**Determination of the biaxial strain in the (110) plane at which GaInCdSe4 (I-4) attains a prescribed band gap**

Calculations with r2SCAN, performed in VASP 6.6.1, are used to find the biaxial strain in the (110) plane that brings the band gap of GaInCdSe4 (I-4) to 1.432 eV within 0.010 eV. Only the settings -4.5, -3, -1.5 and 0 % could be sampled in the runs.

The initial run is performed at 0 % and gives 1.648 eV. Since the value at the extreme setting used first was too high, the search was continued on the only remaining side, with −1.5 %. A value of 1.607 eV was obtained. The previous step went in the right direction but not far enough. The next calculation is therefore performed further on, at −3 %, and gives 1.536 eV. The straight line through the two latest values crosses the target at roughly −5.2 %. Accordingly, −4.5 % is chosen as the nearest available setting, and 1.425 eV is obtained. The target value, 1.432 eV, is thus reached within the tolerance, and the search was stopped.

The calculations discussed in this section are collected below, listed in the order in which they were made.

\begin{tabular}{lr}
\hline
strain (\%) & band gap (eV) \\
\hline
0 & 1.648 \\
-1.5 & 1.607 \\
-3 & 1.536 \\
-4.5 & 1.425 \\
\hline
\end{tabular}